We searched among 11 crystals that contain tin for one with a volume per atom of 30.5 Å³, within 0.8 Å³, calculating the volume per atom with BEEF-vdW in VASP for one candidate at a time. The known values of the mean atomic mass for the candidates are collected in the following table.

```
candidate	mean atomic mass (u)
Cu2ZnSnS4 (I-4)	54.9
SnO2 (P4_2/nmc)	50.2
Cu2HgSnTe4 (Fmm2)	119.6
ZrSnO4 (Pmmn)	45.7
Cu2AuPd6Sn3 (Pmmm)	109.9
MgSnPbTe3 (P3m1)	122.2
RhSn (P2_13)	110.8
ZnSnO3 (R3c)	46.4
Ni3Sn (P6_3/mmc)	73.7
AlAgSnTe4 (I-4)	109.1
Cu2SnTe3 (Imm2)	104.8
```

Since earlier results for crystals that contain tin show that a larger volume per atom is mostly found where the mean atomic mass is higher, the search was directed accordingly.

1. The first candidate, ZrSnO4, gives a volume per atom of 11.9 Å³.
2. As the value lies below the target, the search continued with AlAgSnTe4, which has a higher mean atomic mass of 109.1 u and gives 35.4 Å³.
3. A straight line through the last two results puts the target at a mean atomic mass of about 95.9 u. Of those left, Cu2SnTe3 comes nearest (104.8 u), and it gives 30.5 Å³.

This candidate is accordingly the crystal in question, which brought the search to an end.